The question here is at which pressure the volume per atom of LuYAl2O6 (P-3m1) reaches 10.903 Å³, within 0.050 Å³. Calculations with PET-OMat-S+D3(BJ) in UPET answer it. Keep in mind that we can only run the calculations at 0, 5, 10 and 20 GPa, so the answer has to be one of those settings.

The first run, at 0 GPa, gives 11.489 Å³. The current result is too high, and pressure lowers the volume per atom. Putting those two together, the next setting to try was 5 GPa. It gave 11.197 Å³.

The last two points, joined by a straight line, hit the target at about 10.0 GPa. The nearest setting to that is 10 GPa, which comes out at 10.938 Å³. That is within the tolerance, so the search stops here.